This search looks for the thickness of a film with (110) faces that brings the minimum direct gap of InAs (zinc blende) to 0.839 eV. A deviation of up to 0.008 eV is accepted. All runs use PBEsol in VASP 6.6.1. Runs were possible only at the settings 4.3, 6.5, 8.6 and 10.8 Å.

The first run, at 4.3 Å, gives 1.559 eV. Since the first setting lies at one end of the range, a result that is too high leaves only one side open. The search moves to 6.5 Å. This run gives 0.859 eV.

The result moved toward the target but fell short. We continue to 10.8 Å. This gives 0.631 eV. Since the target falls between the values at 6.5 Å and 10.8 Å, we run at 8.6 Å. This gives 0.838 eV. The result is within the tolerance. No further runs are needed.